# Finding the uniaxial strain along z that gives GaN (wurtzite) the wanted volume per atom

At which uniaxial strain along z does the volume per atom of GaN (wurtzite) reach 11.91 Å³, within 0.02 Å³? We answered this with calculations using PBE in the unnamed code. Calculations are available only at 0, +0.6, +1.2, +1.8, +2.4 and +3 %, so the answer is limited to these settings.

The first run, at 0 %, gives 11.76 Å³.

The value so far is too low, and since stretching a crystal usually gives it more volume, the next run moved to +0.6 %, which gave 11.83 Å³.

A straight line through the last two runs reaches the target at about +1.29 %. The nearest available setting is +1.2 %, which gives 11.90 Å³.

This is within the tolerance, which ends the search after three runs.